Which of 10 films that contain gallium has an electron affinity of 3.986 eV, within 0.030 eV? We calculate the electron affinity with r2SCAN in GPAW 26.7.0, one candidate at a time. From earlier calculations, the candidates have the following values of band gap.

| candidate | crystal structure | film | band gap (eV) |
|---|---|---|---|
| Ga2InSb3(100) | I-4m2 | 6.6 Å | 0.25 |
| Ga2BAs3(11-20) | P3m1 | 5.8 Å | 0.28 |
| AlGa2Sb3(11-20) | P3m1 | 4.4 Å | 1.39 |
| AlGaInAs3(10-10) | P6_3mc | 10.6 Å | 1.17 |
| GaTlTe2(100) | I4/mcm | 4.2 Å | 1.08 |
| GaIn4As5(100) | I-4 | 19.0 Å | 0.96 |
| Al2Ga3Sb5(100) | Imm2 | 4.3 Å | 1.43 |
| GaAs(110) | zinc blende | 16.1 Å | 1.22 |
| GaSb(10-10) | wurtzite | 14.9 Å | 0.67 |
| CaGaGeH(11-20) | P3m1 | 8.3 Å | 0.79 |

Among films that contain gallium, earlier results suggest that the electron affinity is mostly smaller when the band gap is larger. The search makes use of this trend.

A first calculation for Ga2BAs3(11-20) gives 4.959 eV. Too high. The next choice is GaAs(110), with a larger band gap of 1.22 eV, and it yields 3.958 eV. Since this is close enough to 3.986 eV, we have found the crystal and stop here after two runs.